Candidates among crystals of three elements for a required minimum direct gap

For 13 crystals of three elements, the minimum direct gap is computed one by one with rev-vdW-DF2 using VASP, until a value of 1.76 eV within 0.10 eV is found.

In the following table, the volume per atom known from earlier calculations is shown for each candidate.

```json
[
  {"candidate": "Al2Ge4O11 (P-1)", "volume per atom (Å³)": 13.828},
  {"candidate": "GaB2N3 (Cmcm)", "volume per atom (Å³)": 10.010},
  {"candidate": "AlBiO3 (P4mm)", "volume per atom (Å³)": 11.910},
  {"candidate": "SnPbTe2 (Pmn2_1)", "volume per atom (Å³)": 33.569},
  {"candidate": "Ca2MgSe3 (Immm)", "volume per atom (Å³)": 24.114},
  {"candidate": "PbBi2Te4 (R-3m)", "volume per atom (Å³)": 34.738},
  {"candidate": "SrGeCl4 (P4/nmm)", "volume per atom (Å³)": 25.123},
  {"candidate": "Pt2SeS3 (P3m1)", "volume per atom (Å³)": 19.820},
  {"candidate": "SiSnP2 (R3m)", "volume per atom (Å³)": 25.649},
  {"candidate": "ZnHgS2 (P-3m1)", "volume per atom (Å³)": 23.041},
  {"candidate": "PbBi4Te7 (P-3m1)", "volume per atom (Å³)": 34.654},
  {"candidate": "WO2F2 (Cmcm)", "volume per atom (Å³)": 12.957},
  {"candidate": "Sn3Se5S (P31m)", "volume per atom (Å³)": 25.741}
]
```

In earlier results for crystals of three elements, the volume per atom and the minimum direct gap mostly change in opposite directions: a larger volume per atom is accompanied by a smaller minimum direct gap. The choice of candidates follows this trend.

A first calculation is made for AlBiO3, giving 2.49 eV. Too high a value calls for a larger volume per atom, and Pt2SeS3, with 19.820 Å³, is calculated next, yielding 0.80 eV. A straight line through the last two results puts the target at a volume per atom of about 15.327 Å³. Of the candidates left, Al2Ge4O11 comes nearest, at 13.828 Å³. It gives 2.06 eV. On the basis of the results obtained and the rule by which the search was guided, the wanted crystal is expected to have a volume per atom between 13.828 Å³ and 19.820 Å³. No untried candidate falls within this range, and the search is therefore closed without a match. The closest result, 2.06 eV, was obtained for Al2Ge4O11.